Which crystal should we pick? The candidates are 9 crystals that contain zinc. The goal is a band gap of 0.9 eV, within 0.1 eV. We compute the band gap of each candidate separately, with revPBE+D3(BJ) in VASP 6.6.1. We already know the mean nearest-neighbour distance of every candidate from earlier calculations. Here they are.

| candidate | mean nearest-neighbour distance (Å) |
|---|---|
| MgZn5O6 (P3m1) | 1.9855 |
| MgZnO2 (R-3m) | 2.1094 |
| MgZnO2 (P3m1) | 1.9782 |
| Cu2ZnSnS4 (I-42m) | 2.2984 |
| MgZnAgSn (F-43m) | 2.9021 |
| Zn2SeS (Cm) | 2.3473 |
| MgZnO2 (Pmn2_1) | 1.9748 |
| ZnCdTeSe (R3m) | 2.5362 |
| CaZn5O6 (P3m1) | 2.0044 |

For crystals that contain zinc, past results show a trend. When the mean nearest-neighbour distance is larger, the band gap is mostly smaller. We let this guide the search. We start with Zn2SeS. The result is 1.8 eV. Since the value exceeds the target, the next candidate should have a larger mean nearest-neighbour distance. This is ZnCdTeSe, at 2.5362 Å, which yields 0.9 eV. That is our crystal. In total we made two runs.